### Biaxial strain in the (0001) plane that gives ZrCo6Ge6 (P6/mmm) the wanted volume per atom

This run series determines the biaxial strain in the (0001) plane at which the volume per atom of ZrCo6Ge6 (P6/mmm) reaches 13.70 Å³, within 0.03 Å³. Each run is a PBE calculation in the unnamed plane-wave code. The available settings are limited to 0, +1, +2 and +3 %.

A first calculation is made at 0 %. It returns 13.29 Å³.

The value so far is too low. Since stretching a crystal usually gives it more volume, the next setting is taken from the side this points to. That setting is +2 %. It gives 13.68 Å³. The result matches the target of 13.70 Å³ within the tolerance. No further runs are needed.